Calculations with PBE+SOC (GPAW) are used to find the biaxial strain in the (0001) plane that brings the band gap of B3Sb2P (P3m1) to 0.484 eV, within 0.009 eV. Geometries were taken from a preceding PBEsol relaxation. Calculations are available only at the following settings: -1, 0, +1 and +2 %.

The first setting, 0 %, yields 0.382 eV. This is below the target. A second run at +2 % establishes the direction and gives 0.482 eV. As this is within tolerance of the target value, no further runs are needed.